Target: transverse speed of sound of In4As3P (Pmm2) equal to 2.8 km/s (tolerance 0.1 km/s). Varied: share of In replaced by Al. Method: PBE, VASP. No runs are provided outside the set 25, 50, 75 and 100 %.

Run 1: 75 %, result 3.1 km/s. Too high. To find the direction, the next run is made at 25 %, giving 2.5 km/s. The last two runs, joined by a straight line, give an estimate of 50 %. At 50 %, the nearest setting available, the result is 2.8 km/s. The result matches 2.8 km/s within the tolerance. The search ends after three runs.